# Crystals that contain selenium screened for a target effective electron mass

Which of 9 crystals that contain selenium has an effective electron mass of 0.21 mₑ, within 0.01 mₑ? To answer this, the effective electron mass is calculated with WC in Quantum ESPRESSO 7.5 for one candidate after another. Before these calculations, the structures were relaxed with PBEsol.

For each candidate, the band gap has been calculated before. These values are collected in the table below.

```
candidate   structure  band gap (eV)
NaGaSe2         I-42d            1.7
K2Ag2TeSe        P4mm            0.5
NaGa2AgSe4        I-4            0.9
ZnCd2SeS2        P3m1            0.5
HgPb4SeS4          Cm            0.4
Zn4TeSe2S          Pm            0.7
MgZnSe2           R3m            1.5
LiGeBSe4          I-4            1.7
Cd5HgSe3S3         Cm            0.4
```

Earlier results for crystals that contain selenium show that those with a larger band gap mostly have a larger effective electron mass. This guides the choice of candidates.

First, NaGa2AgSe4 is calculated, giving 0.11 mₑ.

The result is below the target. We therefore move to a crystal with a larger band gap, namely MgZnSe2 (1.5 eV), which gives 0.13 mₑ.

This is too low, so the next candidate has a larger band gap: NaGaSe2, whose band gap is 1.7 eV. It gives 0.20 mₑ.

This is the crystal the search was looking for.